## Searching crystals that contain antimony for a crystal with a wanted minimum direct gap

Which of 13 crystals that contain antimony has a minimum direct gap of 4.2 eV, within 0.2 eV? We calculate the minimum direct gap one candidate at a time with r2SCAN in VASP 6.6.1. The geometries used here come from earlier relaxations with PBEsol.

The table below gives the known mean atomic mass of every candidate.

```
candidate           mean atomic mass (u)
Al2Ga3Bi2Sb3 (R3m)                104.64
Sb4N3F3 (C2/m)                     58.61
Al4Sb3P (P-43m)                    63.02
Cs2AgSbCl6 (Fm-3m)                 70.81
Al8SbAs7 (Pm)                      53.88
NaSbO3 (P4/mbm)                    38.55
Al2GaSb2P (Cm)                     66.36
AlIn2SbAs2 (Imm2)                  88.04
Li7SbO6 (R3)                       19.02
Sb6C5O5 (Cm)                       54.41
Ta3SbO10 (P4mm)                    58.90
Ga4SbAs2P (Pmm2)                   72.68
Sb2TeS2 (I4_1md)                   87.05
```

For crystals that contain antimony, earlier results suggest that the minimum direct gap is mostly smaller where the mean atomic mass is higher, and the search follows this trend. The first candidate is Sb2TeS2, with a minimum direct gap of 1.3 eV. The value is too low, and NaSbO3, having a lower mean atomic mass of 38.55 u, is therefore examined. It gives 2.0 eV. The result is below the target. Next is Li7SbO6, with a lower mean atomic mass of 19.02 u, giving 4.5 eV. No crystal matching the target of 4.2 eV was found. Following the search rule, the results point to a mean atomic mass between 19.02 u and 38.55 u, yet no untried candidate lies in that interval. The closest result was for Li7SbO6, at 4.5 eV.